# What biaxial strain in the (10-10) plane gives ScAlN2 (R-3m) the mean nearest-neighbour distance we want?

We want the biaxial strain in the (10-10) plane at which ScAlN2 (R-3m) has a mean nearest-neighbour distance of 2.1056 Å, to within 0.0020 Å, and we find it with MACE-MPA-0 calculations in MACE 0.3.16. Results can be obtained for 0, +1.2, +2.4 and +3.6 % and nothing in between.

The first run, at 0 %, gives 2.1415 Å. The opening run sat at one end of the range of settings, and its value was too high. With only one direction left to explore, we move to +2.4 %, which produces 2.1174 Å.

Drawing a straight line through the last two results puts the target near +3.6 %. We take +3.6 %, the closest setting on offer, and get 2.1051 Å. With this result inside the tolerance, the search is complete after three runs.